**Finding the share of Te replaced by S that gives BeTe (zinc blende) the wanted Debye temperature**

This memo records a search for the share of Te replaced by S at which BeTe (zinc blende) reaches a Debye temperature of 366.45 K, give or take 20.00 K. All runs use PBEsol in Quantum ESPRESSO 7.5. For this check, calculations are possible at 0, 25, 50, 75 and 100 % only, and I cannot add intermediate settings.

The first run, at 0 %, gives 333.20 K. I began at one end of the available settings. The value was too low, so the only settings left to try were on one side, and I continued with 50 %. It gave 442.72 K. A linear estimate from the last two points puts the target near 15 %. I ran the closest setting, 25 %, and got 379.10 K. That is within tolerance, so I stopped there.